# Finding the biaxial strain in the (0001) plane at which MoS2 (P6_3/mmc) reaches a given density

We seek the biaxial strain in the (0001) plane at which MoS2 (P6_3/mmc) has a density of 4.71 g/cm³, to within 0.02 g/cm³. The density is calculated with rev-vdW-DF2 using Quantum ESPRESSO. Consider only -1.5, 0, +1.5 and +3 %, since runs at any other setting are not possible here.

We begin at -1.5 % and obtain 5.07 g/cm³. The value so far is too high. Since stretching a crystal usually lowers its density, the next setting is +1.5 %. It gives 4.83 g/cm³. Drawing a straight line through the last two results puts the target near +3.0 %. The closest setting available is +3 %. It gives 4.72 g/cm³. This meets the target: at +3 % the value is 4.72 g/cm³. The search took three runs.

For reference, every run is collected in the following table, in order of execution.

| strain (%) | density (g/cm³) |
|---|---|
| -1.5 | 5.07 |
| 1.5 | 4.83 |
| 3 | 4.72 |